## Finding the strain along [11-20] under uniaxial stress at which GeSn (wurtzite) reaches a target uniaxial stress

Here is how I found the strain along [11-20] under uniaxial stress at which GeSn (wurtzite) has a uniaxial stress of -1.496 GPa, to within 0.200 GPa. All runs were done with r2SCAN in the unnamed plane-wave code. Bear in mind that the calculations can be set up at -1.6, -0.8, +0.8 and +1.6 % and at no other settings.

To begin with I tried +1.6 %, which gave 1.492 GPa. The value so far was too high, and since more stretching needs more tensile stress, the next setting had to lie on the side that corrects this. I chose -0.8 %, which gave -0.737 GPa. A straight line through the last two runs reaches the target at about -1.62 %, and the nearest setting available is -1.6 %, which gave -1.508 GPa. Since this lies within the tolerance, the search was complete after three runs.

Here are all the runs I just described, in the order I made them:

```
strain (%)  uniaxial stress (GPa)
1.6                         1.492
-0.8                       -0.737
-1.6                       -1.508
```